Finding the biaxial strain in the (001) plane that gives Si4SnC5 (I-4m2) a chosen mean nearest-neighbour distance

Let me now determine at which biaxial strain in the (001) plane the mean nearest-neighbour distance of Si4SnC5 (I-4m2) equals 1.9263 Å to within 0.0010 Å. I calculate it with MACE-MPA-0, running MACE 0.3.16. Runs are possible at -1.5, -0.75, 0, +0.75 and +1.5 %, and at no other settings.

My first calculation is at 0 %. It gives 1.9335 Å. The current result is too high. I use the fact that stretching a crystal usually moves its atoms apart, so -0.75 % is the natural next step. It gives 1.9283 Å. That moved in the right direction, though not far enough. The next run is at -1.5 %, further on, and gives 1.9232 Å. The target 1.9263 Å lies between the results for -1.5 % and -0.75 %, which are neighbouring settings, but neither is close enough. The nearer of the two is -0.75 %, with 1.9283 Å. A straight line between them would reach the target at about -1.04 %.